Which of 9 crystals that contain magnesium has a basal-plane lattice thermal conductivity at 300 K of 8.5 W/(m K), within 0.5 W/(m K)? We calculated the basal-plane lattice thermal conductivity at 300 K for one candidate at a time with PET-OMat-S+D3(BJ) in UPET.

For all candidates the mean atomic mass is already available:

```
candidate           mean atomic mass (u)
CsMgSb (P4/nmm)                       93
CaMg2N2 (P-3m1)                       23
Mg4ZnO5 (I4/mmm)                      24
MgSe (wurtzite)                       52
Mg3TeSe2 (I-4m2)                      60
SrMg2Sb2 (P-3m1)                      76
KMgSb (P4/nmm)                        62
MgZn2Te2Se (I-4m2)                    82
MgZn3SeS3 (R3m)                       49
```

Earlier results for crystals that contain magnesium suggest that the basal-plane lattice thermal conductivity at 300 K is mostly lower where the mean atomic mass is higher, and the search uses this as a guide.

We began with MgSe, which gives 15.3 W/(m K). That is too high, so next is a crystal with a higher mean atomic mass: SrMg2Sb2, at 76 u. It gives 6.9 W/(m K). The value is too low, so the next candidate, KMgSb, has a lower mean atomic mass (62 u). It yields 4.7 W/(m K). For KMgSb the value went the wrong way despite the rule of thumb, which shows that the mean atomic mass does not decide everything. We carried on. Since the value falls short, we chose Mg3TeSe2, with a lower mean atomic mass of 60 u, and obtained 8.1 W/(m K). This crystal matches the target of 8.5 W/(m K), and the search stops.